### Choice of strain along [110] under uniaxial stress for a target density of Al2CoRu (P4/mmm)

Runs with PBEsol in GPAW determine at which strain along [110] under uniaxial stress the density of Al2CoRu (P4/mmm) comes to 7.20 g/cm³, within 0.01 g/cm³. Results can be obtained for -1, 0, +1 and +2 %, but not for intermediate or other settings.

At 0 %, the first run yields 7.17 g/cm³. The value so far is too low. Since stretching a crystal usually lowers its density, the next setting is -1 %, which gives 7.20 g/cm³. The result is within tolerance, which ends the search after two runs.